The aim is to find the pressure at which ZnSe (zinc blende) has a volume per atom of 22.561 Å³, to within 0.030 Å³. I use PBE+D3(BJ) in CP2K 2026.2. Runs are available at 0, 0.5, 1 and 1.5 GPa and at no other settings.

The first run, at 1.5 GPa, gives 22.378 Å³. So far the result is too low. Because pressure lowers the volume per atom, the next run used 0.5 GPa. It gives 22.710 Å³.

A linear estimate from the two latest runs gives about 0.95 GPa. The closest setting I can use is 1 GPa. It gives 22.541 Å³. This result lies within the tolerance of the target, and I stop after three runs.